Searching crystals that contain sodium for a chosen shear modulus

Our target is a shear modulus of 10 GPa, with a tolerance of 2 GPa, somewhere among 12 crystals that contain sodium. We calculate the candidates one by one with PBEsol in VASP.

Earlier calculations have already provided the volume per atom of these candidates. They are listed here.

| candidate | volume per atom (Å³) |
|---|---|
| NaGe3 (Cu3Au type) | 18.90 |
| NaH (rock salt) | 13.75 |
| K3NaBr4 (Pm-3m) | 33.26 |
| NaTaO3 (P4/mbm) | 11.93 |
| NaPbSb (P4/nmm) | 33.03 |
| Cs2NaBr3 (P-3m1) | 38.89 |
| Na6BiSb (P-6m2) | 29.62 |
| NaLiSe (half-Heusler) | 22.12 |
| NaSrLiGeS4 (I-4) | 21.68 |
| Na3CaYTe4 (P-43m) | 37.42 |
| NaLi3Al4O8 (C2) | 11.07 |
| CsNaGeBr6 (F-43m) | 35.32 |

For crystals that contain sodium, earlier results suggest that the shear modulus is mostly lower when the volume per atom is larger. The choice of candidates follows this trend.

We start with NaSrLiGeS4, which gives 17 GPa.

The target lies below this result, so the search continues with NaLiSe, which has a larger volume per atom of 22.12 Å³. It yields 13 GPa.

Too high, so we choose a larger volume per atom. The next candidate is NaPbSb (33.03 Å³), which gives 2 GPa.

That is too low, so the next candidate has a smaller volume per atom: Na6BiSb, with 29.62 Å³. It gives 12 GPa.

Its result is within the tolerance, so the search stops here with this crystal as the answer.